# Screening of crystals that contain magnesium for a prescribed band gap

The search covers 15 crystals that contain magnesium, with a target band gap of 1.5 eV and a tolerance of 0.1 eV. Calculations are made with vdW-DF-cx in SIESTA 5.4.2, one candidate at a time. Values of mean nearest-neighbour distance already calculated for the candidates are collected in the following table.

```
candidate              mean nearest-neighbour distance (Å)
LiMgAl (half-Heusler)                               2.7601
MgAlGaO4 (Imma)                                     1.9571
Mg2HfGeSe6 (R3)                                     2.6308
MgSe (wurtzite)                                     2.5981
Mg3Sb2As2P2 (Cmm2)                                  2.6729
MgZn3Te4 (P3m1)                                     2.6913
Mg2Cd3O5 (I-4m2)                                    2.0995
Mg4CdHgAs4 (Pm)                                     2.7268
RbLaMgMoO6 (F-43m)                                  2.1109
Mg2PI (R3m)                                         2.5771
Mg5Zn2S7 (Immm)                                     2.5865
Mg4Te3Se (P3m1)                                     2.7214
MgZnAl2Ga2O8 (Imm2)                                 1.9525
MgSiAs2 (Pna2_1)                                    2.4331
LaMg3 (Fm-3m)                                       3.2350
```

For crystals that contain magnesium, earlier calculations indicate that the band gap is mostly smaller where the mean nearest-neighbour distance is larger. Candidates are selected with this in mind.

1. A band gap of 0.0 eV is obtained for LiMgAl, the first candidate.
2. The result is too low. MgSiAs2, whose mean nearest-neighbour distance is smaller at 2.4331 Å, follows and gives 1.5 eV.

The search among the crystals ends here, since this one fulfils the condition.